Problem: which of 15 crystals of two elements has a Debye temperature of 231 K, within 20 K? We calculate the Debye temperature one candidate at a time, with SevenNet-l3i5 in SevenNet. For each candidate, the mean nearest-neighbour distance is known from earlier work. We list them here.

| candidate | structure | mean nearest-neighbour distance (Å) |
|---|---|---|
| SiC | wurtzite | 1.89 |
| RuRe5 | P-62m | 2.75 |
| Cd3Sb2 | Pn-3m | 2.99 |
| SnTe2 | Fd-3m | 2.99 |
| RhRu11 | Pmm2 | 2.66 |
| VMn | CsCl type | 2.49 |
| CoAs | NiAs type | 2.41 |
| Fe3Si | Pm-3n | 2.31 |
| CoCu3 | Pmmm | 2.49 |
| Ru3Sb | Cu3Au type | 2.78 |
| ZrO2 | P4_2/nmc | 2.10 |
| Mg11Co2 | I-43m | 2.79 |
| NiPd | Pmmn | 2.52 |
| CoNi3 | Cu3Au type | 2.48 |
| Au3Pd5 | I4/mmm | 2.84 |

Earlier results for crystals of two elements show a trend. Those with a larger mean nearest-neighbour distance mostly have a lower Debye temperature. We use this to guide the choice.

The search begins with CoAs, which gives 373 K.

Too high. Next comes RhRu11, with a larger mean nearest-neighbour distance of 2.66 Å. It yields 362 K.

That value is too high. A larger mean nearest-neighbour distance should help, so we try Au3Pd5 (2.84 Å). The result is 231 K.

This lies within the tolerance. The search therefore stops at this crystal.